# Finding the number of layers that gives MgCl2 (CdI2 type) the wanted ionisation energy

The goal is an ionisation energy of 9.217 eV for MgCl2 (CdI2 type), with a tolerance of 0.010 eV, and the setting we vary is the number of layers. Each run is an HSE06@PBE calculation in GPAW 26.7.0. Just so it's clear, the relaxation of the structures was done earlier, with rev-vdW-DF2. We can only run the calculation at a fixed set of settings, namely 1, 2, 3 and 4 layers.

At 4 layers, the first calculation comes out at 9.007 eV. So the opening run was at the edge of the range, and it gave too low a value. There is no room to go further out, which means every remaining candidate is on one side. We take 3 layers next and get 9.054 eV. That went the right way without reaching the target. Going further, to 2 layers, gives 9.162 eV. The last step helped but didn't get us there, so we push on to 1 layer, which gives 9.221 eV. That meets the target of 9.217 eV within the tolerance. The search took four runs in total.